At which share of Si replaced by Sn does Si5GeN8 (Pm) have a density of 4.720 g/cm³? A deviation of up to 0.100 g/cm³ is accepted. The search uses PBEsol calculations run in VASP. The set of accessible settings is limited to 0, 40, 60, 80 and 100 %.

The search starts at 100 %. The result is 5.910 g/cm³.

The first run used a setting at one end of the range. Its result was too high. Only settings on one side now remain. The next run uses 60 %. It gives 5.176 g/cm³.

A linear estimate from the last two runs gives about 35 %. The closest setting available is 40 %. The run there gives 4.762 g/cm³.

The setting 40 % gives 4.762 g/cm³. The target is met after three runs.

Below, the runs are listed in the order in which they were carried out.

| share replaced (%) | density (g/cm³) |
|---|---|
| 100 | 5.910 |
| 60 | 5.176 |
| 40 | 4.762 |